Search over strain along [001] under uniaxial stress for a target density in NiPt (P2)

Using MACE-MPA-0 in MACE 0.3.16, we searched for the strain along [001] under uniaxial stress that brings the density of NiPt (P2) to 15.632 g/cm³, with a tolerance of 0.008 g/cm³. Only the settings -1.6, -0.8, 0, +0.8 and +1.6 % were available for runs, and no values between them have been computed.

A first run at +0.8 % yielded 15.506 g/cm³.

The value obtained so far was too low, and since stretching a crystal usually lowers its density, the search moved to 0 %, which gave 15.549 g/cm³.

From a linear estimate based on the last two runs we expected the target at about -1.54 %, so we ran at -1.6 %, the closest setting available, and obtained 15.630 g/cm³.

The result matches the target of 15.632 g/cm³ within the tolerance, and with three runs made the search was finished.

The following table gathers the runs covered so far and keeps them in the order in which they were done.

```
strain (%)  density (g/cm³)
0.8                  15.506
0                    15.549
-1.6                 15.630
```